We look for the share of Sn replaced by Ge that gives SiSnC2 (R3m) a lattice parameter c of 16.387 Å, within 0.050 Å, using PBEsol calculations in VASP 6.6.1. The available runs cover 0, 25, 50, 75 and 100 % and nothing in between.

A first run at 25 % returns 16.152 Å. This falls short of the target, but with only one result the direction is unclear. A second run at 0 % gives 16.382 Å. With the target reached within the tolerance, no further runs are needed. In total the search took two runs.